**A screen of films that contain selenium by electron affinity**

The question is which of 8 films that contain selenium has an electron affinity of 3.5 eV, within 0.1 eV. The electron affinity is calculated with optB88-vdW in CP2K 2026.2, one candidate at a time.

For each candidate, the mean nearest-neighbour distance is known from earlier calculations and appears in the following table.

\begin{tabular}{lrrr}
\hline
candidate & crystal structure & film & mean nearest-neighbour distance (Å) \\
\hline
PbSe(001) & rock salt & 6.2 Å & 2.851 \\
Sc2GeTe2Se2(100) & Imm2 & 8.5 Å & 2.687 \\
SnPbSe2(11-20) & R-3m & 4.3 Å & 2.829 \\
Hf3Sn3Se4O8(010) & – & 7 Å, Se at the surface & 2.154 \\
KVSe2(001) & C2/c & 7.8 Å & 2.557 \\
ZnCdTeSe(11-20) & R3m & 6.4 Å & 2.561 \\
Y6Sc3Al3Se4O14(11-20) & – & 8 Å, Se at the surface & 2.053 \\
Ge5Se2O8(001) & – & 9 Å, Se at the surface & 1.829 \\
\hline
\end{tabular}

Among films that contain selenium, a larger mean nearest-neighbour distance mostly goes with a smaller electron affinity, according to earlier results. The search uses this trend to pick the next candidate. First, Sc2GeTe2Se2(100) is calculated, giving an electron affinity of 4.3 eV. A value that is too high calls for a larger mean nearest-neighbour distance, so PbSe(001), whose mean nearest-neighbour distance is 2.851 Å, is calculated next, giving 3.3 eV. From a linear estimate, the target should correspond to a mean nearest-neighbour distance of about 2.818 Å. Next is SnPbSe2(11-20), whose mean nearest-neighbour distance of 2.829 Å is nearest to that, giving 3.5 eV. This crystal is the one sought, which ends the search after three runs.